Which of 8 crystals of space group I-42d has a minimum direct gap of 1.512 eV, within 0.060 eV? We calculated the minimum direct gap one candidate at a time with PBE0 in the unnamed plane-wave code.

For each candidate the mean atomic mass was known beforehand, as the table shows.

```
candidate  mean atomic mass (u)
CdGeP2                       62
ZnGeP2                       50
InCuSe2                      84
GaCuSe2                      73
AlCuSe2                      62
ZnGeAs2                      72
CuBSe2                       58
ZnGeSb2                      95
```

In earlier results for crystals of space group I-42d, the minimum direct gap was mostly smaller where the mean atomic mass was higher. The search uses this as a guide.

1. For ZnGeSb2, the first candidate, the minimum direct gap is 1.102 eV.
2. As this falls short of the target, we moved to InCuSe2, a crystal with a lower mean atomic mass (84 u), which gives 1.472 eV.

That is close enough to the target, 1.512 eV, and the search ends with this crystal after two runs.